We have 10 crystals of three elements and want one whose volume per atom is 8.3 Å³, plus or minus 0.8 Å³. One candidate at a time, we calculate it with PET-MAD-S 1.6+D3(BJ) in UPET. What we already know for every candidate is the mean atomic mass, listed here.

```
candidate         mean atomic mass (u)
WSeS (P-6m2)                        98
AlGa2N3 (P3m1)                      35
NiSi3P4 (I-42m)                     33
HgPbS2 (P3m1)                      118
GaAlN2 (R-3m)                       31
ZrTiO4 (I4_1/a)                     34
Hf2GeN4 (P2_1/m)                    69
MgZnI4 (P2/m)                      100
GaAlP2 (R3m)                        40
Cd2SeS (P3m1)                       84
```

The choice is guided by earlier results for crystals of three elements, in which a higher mean atomic mass mostly came with a larger volume per atom.

For the first run we take Cd2SeS and get 26.6 Å³. The result is above the target, so we pick a crystal with a lower mean atomic mass, namely GaAlN2 at 31 u, and get 8.7 Å³. This is close enough to the target of 8.3 Å³, so the search can stop with this crystal.